I ask at which biaxial strain in the (0001) plane the density of VMoTe2Se2 (P3m1) reaches 6.705 g/cm³, within 0.007 g/cm³, and answer it with rev-vdW-DF2 calculations in VASP. I can only run calculations at the following settings: 0, +0.5, +1 and +1.5 %.

I start at 0 % and obtain 6.850 g/cm³. I next try +0.5 %, because the current value is too high and stretching a crystal usually lowers its density. The run gives 6.803 g/cm³. On a straight line through the last two runs the target lies at about +1.54 %, so I go to +1.5 %, the nearest setting on offer. It gives 6.710 g/cm³. This result lies close enough to 6.705 g/cm³, and the search ends after three runs.

All runs mentioned above appear in the following table in the order of their making.

| strain (%) | density (g/cm³) |
|---|---|
| 0 | 6.850 |
| 0.5 | 6.803 |
| 1.5 | 6.710 |